## A search over the share of Sb replaced by As for a given lattice parameter b of Ga3InSb4 (Amm2)

Task: find the share of Sb replaced by As that gave Ga3InSb4 (Amm2) a lattice parameter b of 8.87 Å, to within 0.04 Å. The calculations were done with PBE in Quantum ESPRESSO 7.5. Runs could be carried out only at 0, 25, 50, 75 and 100 %, so the search was restricted to these settings.

Starting at 75 %, we found 8.49 Å. As the first value was too low and its trend unknown, a second run was made at 50 %, which gave 8.60 Å. The direction was right, though the step was too small. A run at 25 %, further along, gave 8.76 Å. From the last two runs, a linear estimate put the target at about 8 %. The nearest setting we could use was 0 %. It gave 8.94 Å. The settings 0 % and 25 % were neighbours, and the target of 8.87 Å lay between their results. Neither result fell within the tolerance, so the search ended without a match. The closer of the two was 0 %, with 8.94 Å. A straight line between the two results reached the target at about 10 %.